We look for the pressure that brings the density of SrGeO3 (R32) to 6.138 g/cm³, with a tolerance of 0.030 g/cm³, using rigid-ion Morse calculations in LAMMPS 22 Jul 2025. The runs are restricted to 0, 5, 10, 15 and 20 GPa, and no other settings can be used.

The first run, at 0 GPa, gives 5.497 g/cm³. The value so far is too low. Since pressure raises the density, the next setting should be 5 GPa, which gives 5.679 g/cm³.

We are getting closer but have not yet reached the target. A run further on, at 15 GPa, gives 5.987 g/cm³. A straight line through the last two runs reaches the target at about 19.9 GPa. The nearest available setting is 20 GPa, which gives 6.122 g/cm³. This is within the tolerance, so the search stops here.